# The volume per atom across crystals of space group P3m1: finding a match

Which of 12 crystals of space group P3m1 has a volume per atom of 9.60 Å³, give or take 0.60 Å³? To answer this, we calculate the volume per atom of one candidate after another, using r2SCAN in VASP.

We can use the mean atomic mass, which is already known for all candidates, and which the table below lists.

```
candidate,mean atomic mass (u)
Cd3HgSe2S2,94.99
HfWN2,97.59
TaMo5N6,62.06
TiNbVN3,38.96
Al3SbAs2,58.76
In3Co3Ni2Pd4,88.69
Nb2CN,52.96
Al3Ga3AsP5,43.33
Ni7Si2Ge2,55.66
Zn3Hg3Te5O,120.99
TiWSiC3,49.30
Si7Ge2Sn7,73.30
```

We can guide the search with a trend seen in earlier results for crystals of space group P3m1: where the mean atomic mass is higher, the volume per atom is mostly larger as well.

The calculation for Ni7Si2Ge2, our first candidate, yields 11.71 Å³. The result lies above the target. Following the rule of thumb, we pick a crystal whose mean atomic mass is lower, namely TiWSiC3 (49.30 u), and obtain 12.13 Å³. Against our expectation, the result for TiWSiC3 moved away from the target, a reminder that the mean atomic mass is only a rough guide. The search continues. Because the value is above the target, we look for a lower mean atomic mass and take TiNbVN3 (38.96 u). Its result is 9.64 Å³. With this result the search is over, because this crystal is the one being sought.